Matching a set longitudinal speed of sound among crystals that contain lead

The task is to find, among 11 crystals that contain lead, one whose longitudinal speed of sound is 5.53 km/s within 0.10 km/s. Calculations use MACE-MPA-0 in MACE, one crystal at a time.

Candidates and their mean nearest-neighbour distance, known from earlier calculations:

```
candidate      structure  mean nearest-neighbour distance (Å)
Li8SnPbO8           Amm2                                1.986
Pb6Se5S             C2/m                                3.064
HfNbPb2O6           I4mm                                2.119
SiGeSnPbO8          Pmmm                                1.931
Ge7Pb               P3m1                                2.512
Sn4Pb2Se5S            Cm                                2.998
Ba4Zr5PbO15       P4/mmm                                2.295
Cs4GePb3Br12       Im-3m                                3.174
Si4Ge3Sn3PbC5         Pm                                2.086
Ba2HfPbO6          Fm-3m                                2.279
CdPbTeSe             R3m                                3.013
```

The choice is guided by earlier results for crystals that contain lead: where the mean nearest-neighbour distance is larger, the longitudinal speed of sound is mostly lower.

1. First: SiGeSnPbO8, with a longitudinal speed of sound of 6.56 km/s.
2. The result exceeds the target, so the search moves to a larger mean nearest-neighbour distance: Ba2HfPbO6 (2.279 Å) yields 5.38 km/s.
3. That is too low, so a crystal with a smaller mean nearest-neighbour distance is next: HfNbPb2O6, at 2.119 Å. It gives 4.17 km/s.
4. The result for HfNbPb2O6 moved away from the target, against the rule of thumb. Mean nearest-neighbour distance is not all that counts. The search goes on. To bring the value up, Li8SnPbO8 follows, whose mean nearest-neighbour distance of 1.986 Å is smaller. Result: 5.53 km/s.

That matches the target of 5.53 km/s, so this is the crystal sought. The search ends after four runs.